The task was to find the strain along [010] under uniaxial stress that brought the mean nearest-neighbour distance of MgSnO2 (Imma) to 2.068 Å, within 0.001 Å. Calculations were done with PBE+D3(BJ) in the unnamed code. The search was limited to the settings for which runs were possible, namely 0, +0.5, +1 and +1.5 %.

We started at 0 %, which gave 2.058 Å.

+0.5 % came next and gave 2.061 Å. It was chosen because the value had been too low and stretching a crystal usually moves its atoms apart.

Following a straight line through the previous two runs to about +1.67 %, we ran at the nearest setting, +1.5 %, and obtained 2.067 Å.

This was within the tolerance, and the search ended after three runs.